Identification of a crystal with a given minimum direct gap among films that contain aluminium

Calculations with PBEsol in VASP 6.6.1 are used to find, among 10 films that contain aluminium, one with a minimum direct gap of 2.1 eV within 0.1 eV. Each calculation treats a single candidate. The mean nearest-neighbour distance of each candidate is known from earlier calculations and is listed in the following table.

\begin{tabular}{lrrr}
\hline
candidate & crystal structure & film & mean nearest-neighbour distance (Å) \\
\hline
ScAlGaN3(010) & Imm2 & 6.5 Å & 2.07 \\
Al2In3As4N(010) & R3m & 4.0 Å & 2.34 \\
ScAl2B3N6(11-20) & – & 9 Å, Sc at the surface & 1.61 \\
Al5As4P(11-20) & R3m & 6.0 Å & 2.42 \\
Al4GaP5(100) & Imm2 & 5.8 Å & 2.34 \\
AlIn2SbAs2(010) & Imm2 & 4.3 Å & 2.56 \\
Al5InO9(0001) & – & 13 Å, In at the surface & 1.84 \\
AlB3P2N2(010) & Cm & 6.1 Å & 1.65 \\
InAlN2(100) & Pna2\_1 & 8.6 Å & 1.89 \\
AlGa2SbP2(11-20) & P3m1 & 6.0 Å & 2.39 \\
\hline
\end{tabular}

In earlier results for films that contain aluminium, the mean nearest-neighbour distance and the minimum direct gap mostly move in opposite directions, a larger mean nearest-neighbour distance corresponding to a smaller minimum direct gap. This trend directs the search.

For Al2In3As4N(010), the first candidate, the calculation gives 1.6 eV.

The result falls short of the target. The next candidate is therefore ScAlGaN3(010), whose mean nearest-neighbour distance is smaller at 2.07 Å. Its result is 1.9 eV.

By a linear estimate, the target corresponds to a mean nearest-neighbour distance of about 1.89 Å. The candidate nearest to this, InAlN2(100) at 1.89 Å, yields 1.2 eV.

The rule of thumb fails for InAlN2(100), whose result moved away from the target. Factors other than the mean nearest-neighbour distance evidently contribute, and further candidates are examined. Being below the target, the result points to a crystal with a smaller mean nearest-neighbour distance. For ScAl2B3N6(11-20), with 1.61 Å, the calculation gives 2.1 eV.

The crystal sought has thereby been found, after four runs in total.